**Setting the lattice parameter a of NiS (NiAs type) by adjusting the share of Ni replaced by Cu**

Target: a lattice parameter a of 3.421 Å for NiS (NiAs type), within 0.001 Å. The share of Ni replaced by Cu is varied in PBEsol runs with VASP 6.6.1. Settings are limited to 0, 5.56, 8.33 and 16.67 %.

Starting at 0 % gives 3.407 Å. The opening run took the outermost setting and fell short of the target. This leaves a single direction open. Moving to 5.56 % gives 3.417 Å.

From the last two runs, a straight line points to about 7.8 %. Running at the nearest setting, 8.33 %, gives 3.421 Å. The result is within tolerance, which ends the search after three runs.